# Matching a wanted minimum direct gap in AlN (wurtzite) by changing the biaxial strain in the (11-20) plane

You want to know what biaxial strain in the (11-20) plane brings the minimum direct gap of AlN (wurtzite) to 6.33 eV, give or take 0.01 eV. I find out with PBE0 in VASP. Before these calculations, r2SCAN serves to relax the crystal structures. The available runs cover -2.25, -1.5, -0.75 and 0 %, with nothing in between.

Starting at -2.25 %, I get a value of 6.50 eV. The first run was made at an extreme of the available settings, and the value obtained was too high. Only the settings on one side therefore remain, and -1.5 % is taken next. It gives 6.46 eV. That is the right direction, but not yet far enough. At -0.75 %, further on, I get 6.41 eV. A straight line through the last two results points to about +0.45 %. I run 0 %, the closest setting available, and it gives 6.34 eV. This lies within the tolerance, so I stop the search.